For GaAs (zinc blende), the goal is a lattice parameter a of 5.78 Å within 0.01 Å, and r2SCAN calculations in the unnamed code are used to find the share of Ga replaced by Sb that achieves it. Runs were possible at 0, 3.7, 6.25 and 12.5 % and at no other settings, which limits the question to these points.

The first run, at 6.25 %, gives 5.72 Å.

This is too low, and a single run does not show which way to go, so a second run is made at 12.5 %. It gives 5.78 Å. The search ends at 12.5 %, where the result of 5.78 Å meets the target of 5.78 Å, after two runs.